### In3NiAg (P3m1): setting the volume per atom by biaxial strain in the (10-10) plane

This section looks for the biaxial strain in the (10-10) plane that brings the volume per atom of In3NiAg (P3m1) to 20.64 Å³ within 0.02 Å³. Each run is a PBE calculation in VASP. You can pick from -0.5, 0, +0.5 and +1 %, and no other settings are possible for the runs.

Starting at 0 %, we obtain 20.74 Å³. It helps to remember that stretching a crystal usually gives it more volume. Our value is too high, so -0.5 % is the next setting on the right side, and it gives 20.64 Å³. The run at -0.5 % gives 20.64 Å³, which is within tolerance. The search took two runs.